Which of the crystals of space group P3m1 has the wanted basal-plane lattice thermal conductivity at 300 K

We seek, among 14 crystals of space group P3m1, a crystal with a basal-plane lattice thermal conductivity at 300 K of 89.89 W/(m K). A deviation of 4.00 W/(m K) is accepted. Each candidate is calculated separately with PET-OMat-S+D3(BJ), using UPET.

The table gives the mean atomic mass of each candidate. These values are known in advance.

<table>
<tr><th>candidate</th><th>mean atomic mass (u)</th></tr>
<tr><td>Al5GaSb6</td><td>77.93</td></tr>
<tr><td>Al2AsP</td><td>39.96</td></tr>
<tr><td>Al5GaN6</td><td>24.06</td></tr>
<tr><td>Ga4In2Sb3As3</td><td>91.55</td></tr>
<tr><td>Ga5InAs6</td><td>76.08</td></tr>
<tr><td>Ga5InSb6</td><td>99.50</td></tr>
<tr><td>ScCuS2</td><td>43.16</td></tr>
<tr><td>Al3As2P</td><td>43.63</td></tr>
<tr><td>MgZn2TeSe2</td><td>73.43</td></tr>
<tr><td>ScInN2</td><td>46.95</td></tr>
<tr><td>GaAlAs2</td><td>61.64</td></tr>
<tr><td>Ga5InN6</td><td>45.62</td></tr>
<tr><td>Zn2BeTeSe2</td><td>70.89</td></tr>
<tr><td>Ga5InP6</td><td>54.11</td></tr>
</table>

Earlier results suggest a rule that holds for crystals of space group P3m1. Where the mean atomic mass is higher, the basal-plane lattice thermal conductivity at 300 K is mostly lower. We follow this rule in choosing candidates. The first candidate is Zn2BeTeSe2. Its basal-plane lattice thermal conductivity at 300 K comes out as 19.79 W/(m K). The value is too low. A lower mean atomic mass is called for, so Al2AsP comes next (39.96 u). The result is 52.66 W/(m K). This is too low. The next candidate should have a lower mean atomic mass. We take Al5GaN6, with a mean atomic mass of 24.06 u. It gives 164.30 W/(m K). This search closes without a result after three runs. Its guiding rule and the values found so far point to a mean atomic mass above 24.06 u and below 39.96 u. No candidate left untried lies in that window. The best approach was 52.66 W/(m K), for Al2AsP.